The task is to find the biaxial strain in the (0001) plane that puts the volume per atom of ZnGeN2 (P3m1) at 12.39 Å³, with a tolerance of 0.02 Å³. We calculate with LAK, using VASP. The available settings are 0, +0.75, +1.5 and +2.25 %. There are no runs at any other setting.

The first calculation, at 0 %, yields 12.08 Å³.

We know that stretching a crystal usually gives it more volume. With the current value too low, that points to +1.5 %, and the run there gives 12.38 Å³.

That is within the tolerance, so the search stops here.